## The biaxial strain in the (10-10) plane needed for a target minimum direct gap in MgCdS2 (P3m1)

Goal: find the biaxial strain in the (10-10) plane that brings the minimum direct gap of MgCdS2 (P3m1) to 2.930 eV, give or take 0.009 eV. Method: HSE06, code: the unnamed code. Runs are possible only at -1, 0, +1 and +2 %.

At 0 % the result is 3.017 eV. Too high, but one point says nothing about the direction. A second run at −1 % gives 3.020 eV. The value moved away from the target, so we switch sides and run at +1 %. The result is 2.927 eV. That meets the target of 2.930 eV within the tolerance, so no further runs are needed. If we interpolate between the runs, the setting for exactly 2.930 eV comes out near +0.97 %.